I looked for a crystal among 10 crystals of space group P4mm that contain sulfur whose mean nearest-neighbour distance is 2.6472 Å to within 0.0200 Å, computing one at a time with rev-vdW-DF2 in VASP.

Candidates and their known mean atomic mass:

```json
[
  {"candidate": "Mg2Hg2Te2SeS", "mean atomic mass (u)": 102},
  {"candidate": "PbSnS2", "mean atomic mass (u)": 98},
  {"candidate": "MgSnS2", "mean atomic mass (u)": 52},
  {"candidate": "BeSnS2", "mean atomic mass (u)": 48},
  {"candidate": "CoBiS3", "mean atomic mass (u)": 73},
  {"candidate": "HgSnS2", "mean atomic mass (u)": 96},
  {"candidate": "CuSnS2", "mean atomic mass (u)": 62},
  {"candidate": "Cd7SnSe6S2", "mean atomic mass (u)": 90},
  {"candidate": "ZnCu3S4", "mean atomic mass (u)": 48},
  {"candidate": "Mn2SeS", "mean atomic mass (u)": 55}
]
```

Among crystals of space group P4mm that contain sulfur, those with a higher mean atomic mass have mostly had a larger mean nearest-neighbour distance in earlier results. That guides which candidate to try.

First candidate CuSnS2, result 2.4476 Å. Too low. A higher mean atomic mass should help, so the next candidate is CoBiS3, with a mean atomic mass of 73 u. It gives 2.3150 Å. CoBiS3 breaks the rule of thumb and moves away from the target. The mean atomic mass isn't everything. As the value fell short of the target, Mg2Hg2Te2SeS, whose mean atomic mass is higher at 102 u, was calculated next and gave 2.7465 Å. By a linear estimate the target needs a mean atomic mass of about 95 u. I ran HgSnS2 (96 u), the nearest remaining, and got 2.6416 Å. This crystal fits, so the search stops.